You want to know which of 11 crystals of space group P3m1 comes to a minimum direct gap of 2.978 eV, give or take 0.100 eV. I work through them one at a time with HSE06@PBE in GPAW 26.7.0. I relaxed the crystal structures beforehand with LDA, a different method from the one behind these values.

The table below lists the mean atomic mass of each candidate, which is already known.

| candidate | mean atomic mass (u) |
|---|---|
| MgZn3O4 | 35.6 |
| SiC | 20.0 |
| Zn2CdS3 | 56.6 |
| Cd8SeS7 | 75.2 |
| Si5SnC6 | 27.6 |
| HfSi3O8 | 32.6 |
| CdPbS2 | 95.9 |
| Ge3TeSeS | 76.1 |
| MgCdS2 | 50.2 |
| Zn4SeS3 | 54.6 |
| Zn2SeS | 60.4 |

For crystals of space group P3m1, earlier results show the minimum direct gap mostly falling as the mean atomic mass rises. I use this to pick the next candidate.

I start with MgZn3O4, which gives 3.088 eV.

The value is too high. Next is MgCdS2, with a higher mean atomic mass of 50.2 u, and it gives 3.095 eV.

The value for MgCdS2 moves away from the target, which shows that the mean atomic mass is not the whole story. Since the result lies above the target, I pick Zn4SeS3, whose mean atomic mass is higher at 54.6 u. It gives 2.934 eV.

That is within the tolerance, so this is the crystal the search was for.